## A search over the biaxial strain in the (010) plane for a chosen net spin moment per atom of AlCo (Cm)

At which biaxial strain in the (010) plane does the net spin moment per atom of AlCo (Cm) reach 0.15 μB, within 0.01 μB? We answer this with a series of PBEsol calculations in GPAW. Only the settings -2, -1, 0, +1 and +2 % were available for the calculations, and any answer must be drawn from them.

We begin at -1 %, which yields 0.11 μB. Since the value is too low and one point gives no direction, we try -2 % next, which yields 0.09 μB.

From the last two runs, a linear estimate puts the target at roughly +1.0 %. At +1 %, the closest setting available, the result is 0.15 μB. The result falls within the tolerance, which ends the search after three runs.